Goal: find, among 15 crystals of space group R-3c, a crystal whose density is 5.2 g/cm³ within 0.2 g/cm³. Calculations use r2SCAN in VASP, one candidate at a time. The mean atomic mass of each candidate is already known and is listed below.

```
candidate  mean atomic mass (u)
LiBiO3                       53
LaScO3                       46
ZnCS3                        35
FeBO3                        23
TlBO3                        53
TiBO3                        21
Al2O3                        20
NiBr3                        75
GaInO3                       47
Cu5Mo                        69
LaAlSe3                      81
LiBiSe3                      91
TiBiO3                       61
Ti3N2                        34
NaNO3                        17
```

Among crystals of space group R-3c, a higher mean atomic mass has mostly gone with a higher density in earlier results, so the choice is made with that in mind.

A first calculation on TlBO3 returns 7.6 g/cm³. The result lies above the target, so the search moves to a lower mean atomic mass. FeBO3, at 23 u, gives 4.2 g/cm³. A linear estimate from the last two results places the target near a mean atomic mass of 32 u. The closest remaining candidate is Ti3N2 (34 u), which gives 5.1 g/cm³. This is the crystal we were looking for, so the search stops here.